Which of 14 crystals that contain strontium has a density of states near the Fermi level of 0.14 states/eV per atom, within 0.02 states/eV per atom? The density of states near the Fermi level is calculated with PBE in FLEUR, one candidate at a time. Before the calculations, each structure was relaxed with r2SCAN. For guidance, the known mean atomic mass of each candidate appears in the following table.

```
candidate,mean atomic mass (u)
SrGaCu2 (R-3m),71.1
SrZn2Ge2 (I4/mmm),72.7
SrSi2Ge2 (P-3m1),57.8
SrPd2As2 (I4/mmm),90.1
SrAl2Si2 (P-3m1),39.6
SrCd2Si2 (P-3m1),73.7
Sr2InPd2 (C2/c),100.6
SrRh2 (cubic Laves),97.8
SrPd2 (cubic Laves),100.2
Sr2TiNbO6 (P4/mmm),41.2
SrPd2Ge2 (I4/mmm),89.1
SrPd2Sb2 (I4/mmm),108.8
SrGaAg2 (R-3m),93.3
SrNbTlWO6 (F-43m),66.5
```

Guiding the choice is a trend from earlier results for crystals that contain strontium: those with a higher mean atomic mass mostly have a higher density of states near the Fermi level.

The first candidate is SrPd2, and its density of states near the Fermi level comes out as 0.46 states/eV per atom. With the value too high, SrZn2Ge2 is tried next for its lower mean atomic mass of 72.7 u. Result: 0.23 states/eV per atom. From the last two results, a straight line points to a mean atomic mass near 61.9 u. Running SrSi2Ge2, at 57.8 u, gives 0.23 states/eV per atom. That is too high, so a crystal with a lower mean atomic mass is next: Sr2TiNbO6, whose mean atomic mass is 41.2 u. It gives 0.20 states/eV per atom. Above target, so the search moves to a lower mean atomic mass: SrAl2Si2 at 39.6 u gives 0.13 states/eV per atom. The search ends here, after five runs: this crystal meets the target, 0.14 states/eV per atom.